At which strain along [001] under uniaxial stress does the uniaxial stress of Sr2NbAlO6 (P4/mmm) come to 1.68 GPa, within 0.40 GPa? This is determined from SevenNet-l3i5+D3(BJ) calculations carried out in SevenNet 0.13.0. The available runs are restricted to -2, -1, +1 and +2 %, and no intermediate settings can be computed.

The search begins at -2 %, where the value is -3.48 GPa. The current value is too low. It is known that more stretching needs more tensile stress. The search therefore moves to -1 %, which yields -1.81 GPa. Linear estimation from the last two results places the target near +1.1 %. The closest setting available is +1 %, where the value is 1.89 GPa. This value meets the target of 1.68 GPa within the tolerance, and no further run is needed.